# Finding the strain along [0001] under uniaxial stress that gives AlInSbN (P3m1) a chosen transverse strain

At what strain along [0001] under uniaxial stress does the transverse strain of AlInSbN (P3m1) come to −0.386 %, give or take 0.050 %? This search answers the question with PET-OMat-S calculations run in UPET. Runs are available at -2, -1, +1 and +2 % and at no other settings.

We begin at +1 % and obtain −0.259 %. The value obtained so far is too high. Since a crystal that is stretched in one direction usually shrinks across it, the next run uses +2 %, which gives −0.496 %. No setting reaches the target of −0.386 %. It lies between the results for the neighbouring settings +1 % and +2 %, but neither is within the tolerance. The closest is +2 %, with −0.496 %. A straight line between the two results would reach the target at about +1.5 %.